# Target maximum zone-centre phonon frequency without LO shift search across crystals of space group P4/nmm

We search 11 crystals of space group P4/nmm for one with a maximum zone-centre phonon frequency without LO shift of 563.40 cm⁻¹, give or take 20.00 cm⁻¹, running WC in SIESTA for one candidate at a time. The mean atomic mass is already known for every candidate:

| candidate | mean atomic mass (u) |
|---|---|
| NaAgSe | 70 |
| CaCdPF | 51 |
| CsNaSe | 78 |
| MgAlSi | 26 |
| NaAuSe | 100 |
| KCdSb | 91 |
| NaCuSe | 55 |
| PtSO | 81 |
| MoSO | 48 |
| BaCuTeF | 87 |
| ZrSO | 46 |

The choice follows a trend from earlier results: in crystals of space group P4/nmm, the mean atomic mass and maximum zone-centre phonon frequency without LO shift mostly move in opposite directions, so a higher mean atomic mass points to a lower maximum zone-centre phonon frequency without LO shift. CsNaSe goes first, with a maximum zone-centre phonon frequency without LO shift of 194.69 cm⁻¹. Below target, so a lower mean atomic mass is next: ZrSO (46 u) gives 569.35 cm⁻¹. This crystal fits 563.40 cm⁻¹, so the search closes after two runs.